At which strain along [001] under uniaxial stress does Ti2TaCrC4 (Cmmm) reach a transverse strain of 0.23 %, within 0.04 %? This is determined by calculations with PBE in GPAW. The permitted settings are -2, -1, +1 and +2 %. No other values can be requested.

At -2 %, the first calculation yields 0.42 %. The current value is too high. Since a crystal that is stretched in one direction usually shrinks across it, the next setting is -1 %, which gives 0.21 %. That lies within the tolerance, so no further runs are made. Interpolation between runs places exactly 0.23 % at about -1.10 %.